### Looking among crystals of space group C2/m for one with a given formation energy

The search covers 15 crystals of space group C2/m, looking for a formation energy of -1.87 eV/atom within 0.10 eV/atom, and each candidate is calculated individually with PBE in Quantum ESPRESSO 7.5. Below are the candidates together with their mean atomic mass, which is known already.

| candidate | mean atomic mass (u) |
|---|---|
| Ti3Ta2NbC6 | 55.9 |
| Sr2ZrAs4C | 72.3 |
| HfZnO3 | 58.4 |
| Nb3AlCo8 | 64.8 |
| Ca6MgAu | 57.7 |
| Co3Bi2S2 | 94.1 |
| RbAu3S2 | 123.4 |
| Zr2Hf3 | 143.6 |
| Ti8Si5Ge3 | 46.3 |
| Ba3Zn2As4 | 93.6 |
| BaCu2As2 | 82.9 |
| Sc4GeO8 | 29.3 |
| YSc2N3 | 36.8 |
| NiCu6 | 62.9 |
| LuScN2 | 62.0 |

For crystals of space group C2/m, earlier results show that the formation energy is mostly higher where the mean atomic mass is higher, so the search follows that trend.

For the first candidate, RbAu3S2, the calculated formation energy is -0.33 eV/atom. As the result lies above the target, the search continues with Sr2ZrAs4C, where the mean atomic mass is lower at 72.3 u, and obtains -0.11 eV/atom. The result for Sr2ZrAs4C moved away from the target, against the rule of thumb, so the mean atomic mass is evidently not all that matters. The search continues regardless. As the result lies above the target, the search continues with Sc4GeO8, where the mean atomic mass is lower at 29.3 u, and obtains -3.00 eV/atom. A linear estimate from the last two results points to a mean atomic mass of roughly 46.1 u. The nearest remaining crystal is Ti8Si5Ge3 (46.3 u), and its result is -0.50 eV/atom. A straight line through the last two results puts the target at a mean atomic mass of about 37.0 u. Of the remaining candidates, YSc2N3 comes closest at 36.8 u, and it gives -1.81 eV/atom. This is the crystal we were looking for, so the search stops here.